For RuSi (CsCl type), we want to find the strain along [001] under uniaxial stress at which the volume per atom comes to 12.166 Å³, within 0.020 Å³. We answer this with calculations using PBEsol in GPAW. Before we look for an answer, keep in mind that calculations can only be run at a fixed set of settings, namely -4.5, -3, -1.5 and 0 %.

We begin at 0 %. This first run gives 12.379 Å³. Let us use what we know from physics. The current value is too high, and stretching a crystal usually gives it more volume. That points us toward −1.5 %, and the calculation gives 12.276 Å³. A linear estimate from the last two runs puts the target at about −3.1 %. The nearest setting we can use is −3 %, which gives 12.175 Å³. This is close enough to the target of 12.166 Å³, so the search ends after three runs.